From 11 crystals of space group I-4m2 that contain germanium, a crystal with a minimum direct gap of 0.621 eV, within 0.100 eV, was sought. Each candidate was calculated individually with PBE in CP2K.

Earlier calculations had given the volume per atom of every candidate. These values are collected in the following table.

| candidate | volume per atom (Å³) |
|---|---|
| ScGeSbS4 | 22.4 |
| ZrHfSiGeO8 | 11.5 |
| HfGeO4 | 12.7 |
| ZrHfGe2O8 | 12.0 |
| Si4GeC5 | 10.8 |
| LaTaSiGeO8 | 12.6 |
| Si5Ge | 20.9 |
| Sc2GeTe2S2 | 24.9 |
| GeSnO4 | 12.9 |
| Si2GeSnO8 | 10.5 |
| Si4Ge5Sn | 23.5 |

Earlier results for crystals of space group I-4m2 that contain germanium showed that those with a larger volume per atom mostly had a smaller minimum direct gap. This guided the choice of candidates. A first calculation for Si2GeSnO8 yielded a minimum direct gap of 0.933 eV. The result was too high, so a crystal with a larger volume per atom was chosen next: ZrHfSiGeO8, with a volume per atom of 11.5 Å³. It gave 4.667 eV. For ZrHfSiGeO8, the value moved away from the target in spite of the rule of thumb. Other factors besides the volume per atom evidently played a role, and further candidates were calculated. Since the value exceeded the target, the next candidate had a larger volume per atom. This was Sc2GeTe2S2 (24.9 Å³), which gave 0.594 eV. This crystal met the requirement, and the search ended after three runs.